Target for this search: a density of states near the Fermi level of 0.194 states/eV per atom, within 0.010 states/eV per atom, among 9 crystals of space group R-3m. Candidates are calculated in turn with PBE+SOC in GPAW 26.7.0. Relaxation of the structures had been done with PBEsol before this step. The mean atomic mass is already known for each candidate and is listed below.

<table>
<tr><th>candidate</th><th>mean atomic mass (u)</th></tr>
<tr><td>NbCu</td><td>78</td></tr>
<tr><td>CuW</td><td>124</td></tr>
<tr><td>Ga2AsP</td><td>61</td></tr>
<tr><td>TaNbW2Mo4</td><td>128</td></tr>
<tr><td>TiSnC2</td><td>48</td></tr>
<tr><td>Lu4Ag2AuIr</td><td>163</td></tr>
<tr><td>Al2AsP</td><td>40</td></tr>
<tr><td>BeSnSe2</td><td>71</td></tr>
<tr><td>In2AsP</td><td>84</td></tr>
</table>

The choice of candidates draws on earlier results for crystals of space group R-3m, in which those with a higher mean atomic mass mostly show a higher density of states near the Fermi level.

The first candidate is TaNbW2Mo4, with a density of states near the Fermi level of 0.468 states/eV per atom. Since the result is above the target, BeSnSe2 is chosen next for its lower mean atomic mass of 71 u. Its result is 0.187 states/eV per atom. Here the result is within the tolerance around the target 0.194 states/eV per atom, so this is the crystal sought.